**Candidates among crystals of three elements with a prescribed density**

Which of 11 crystals of three elements has a density of 5.96 g/cm³, within 0.30 g/cm³? The density is calculated for one candidate at a time, with LDA in VASP. The following table gives the known mean atomic mass of each candidate.

\begin{tabular}{lrr}
\hline
candidate & structure & mean atomic mass (u) \\
\hline
AgSnF6 & P-1 & 42.57 \\
Hf3SnO8 & Pmm2 & 65.18 \\
Mg2ZnO3 & P3m1 & 27.00 \\
Ba3SnO & Pm-3m & 109.34 \\
Na3LiS4 & P3m1 & 25.52 \\
CoAuPb4 & I422 & 180.78 \\
La3GdO6 & P3m1 & 67.00 \\
NaNO3 & R-3c & 17.00 \\
AlIn3P4 & P-43m & 61.92 \\
ZrSnO4 & Cmmm & 45.66 \\
HfTa3Si4 & Pmma & 104.21 \\
\hline
\end{tabular}

Among crystals of three elements, a higher mean atomic mass has mostly been found together with a higher density in earlier results, and the selection was guided accordingly. The search begins with HfTa3Si4, which gives 11.08 g/cm³. Since the value is too high, a candidate with a lower mean atomic mass is chosen. AgSnF6 (42.57 u) gives 5.29 g/cm³. A straight line through the last two results puts the target at a mean atomic mass of about 49.70 u. Of the remaining candidates, ZrSnO4 comes closest (45.66 u), and it gives 6.18 g/cm³. The target of 5.96 g/cm³ is matched within the tolerance by this crystal, and the search was closed after three runs.